# Pressure needed for a chosen band gap in Te (P3_121)

Goal: find the pressure that gives Te (P3_121) a band gap of 0.229 eV, to within 0.020 eV. Each run is an r2SCAN calculation in VASP. Calculations exist for 0, 0.5, 1, 1.5 and 2 GPa and for no other settings.

At 0 GPa, the first run gives 0.480 eV. After a first run at the end of the range that came out too high, only one direction is left. 1 GPa gives 0.289 eV. From the last two runs, a straight line hits the target at roughly 1.31 GPa. At 1.5 GPa, the closest setting, the result is 0.227 eV. That is close enough to 0.229 eV. The search stops after three runs.